**Al2SbAs (R3m): finding the right strain along [0001] under uniaxial stress for a target mean nearest-neighbour distance**

What strain along [0001] under uniaxial stress puts the mean nearest-neighbour distance of Al2SbAs (R3m) at 2.500 Å? Within 0.001 Å is good enough. We try settings one by one with PBEsol in VASP. We can't pick any setting we like. We can run at -4.5, -3, -1.5 and 0 %, and only there.

We start at 0 %. That gives 2.518 Å. Right now we are too high. Here is the physics: stretching a crystal usually moves its atoms apart. That points to -1.5 %. The result is 2.509 Å. A linear estimate from the last two runs says about -3.0 %. Closest available is -3 %. It gives 2.500 Å. That is close enough to 2.500 Å. The search is done after three runs.